Finding the biaxial strain in the (001) plane that gives CdSiAs2 (I-42d) the volume per atom we want

We want the biaxial strain in the (001) plane at which the volume per atom of CdSiAs2 (I-42d) reaches 24.473 Å³, within 0.030 Å³, and we find it with PBE+D3(BJ) calculations in CP2K. The runs are limited to 0, +1.5, +3 and +4.5 %, and nothing in between.

We begin with +4.5 %, which gives 24.619 Å³.

Right now we are too high. Here the physics helps: stretching a crystal usually gives it more volume. That points us to +3 %, which gives 24.475 Å³.

This one lands close enough to 24.473 Å³, inside the tolerance, and the search ends.